Using PBEsol in GPAW, we will search for the share of Se replaced by Te at which the density of states near the Fermi level of GeSnSe4 (single layer) comes to 0.573 states/eV per atom, allowing a deviation of 0.020 states/eV per atom. Keep in mind that runs can only be done at the following settings: 25, 50, 75 and 100 %.

To begin, a run at 50 % yields 0.415 states/eV per atom. This value is below the target, and one point alone does not show the direction to move. A second run at 100 % gives 0.642 states/eV per atom.

From the last two runs, a linear estimate puts the target at roughly 85 %. We take 75 %, the nearest available setting, and obtain 0.577 states/eV per atom. This result is close enough to the target of 0.573 states/eV per atom, and the search stops here after three runs.